Search over biaxial strain in the (100) plane for the target density of Al4GaSb5 (Imm2)

At what biaxial strain in the (100) plane does the density of Al4GaSb5 (Imm2) reach 4.35 g/cm³, within 0.01 g/cm³? Calculations with PET-MAD-S 1.6 in UPET were used to find out. Bear in mind that we can only look at -0.75, 0, +0.75 and +1.5 %, since those are the settings for which runs can be done here.

At 0 %, the starting point, the result is 4.44 g/cm³. The value so far is too high. Since stretching a crystal usually lowers its density, the next setting to try is +0.75 %, which gives 4.39 g/cm³.

From the last two runs, a linear estimate places the target at about +1.35 %. At +1.5 %, the closest available setting, the result is 4.35 g/cm³. That meets the target within the tolerance, which ends the search after three runs.

For reference, here are the runs from this entry in the order in which they were done.

| strain (%) | density (g/cm³) |
|---|---|
| 0 | 4.44 |
| 0.75 | 4.39 |
| 1.5 | 4.35 |